## Finding the biaxial strain in the (10-10) plane that gives La2CdAu4Ge (R-3m) a set mean nearest-neighbour distance

We sought the biaxial strain in the (10-10) plane at which the mean nearest-neighbour distance of La2CdAu4Ge (R-3m) reached 2.891 Å to within 0.003 Å, using PBEsol calculations in VASP 6.6.1. Runs were possible only at 0, +0.8, +1.6 and +2.4 %.

Starting at +2.4 %, we obtained 2.876 Å. Because the first run, at an extreme setting, already gave a value that was too low, the search could only move in one direction. +0.8 % came next and gave 2.909 Å.

From a straight line through the last two points, the target lay at about +1.67 %. The run at +1.6 %, the nearest setting, gave 2.891 Å. That result lay close enough to the target of 2.891 Å, so no further runs were made.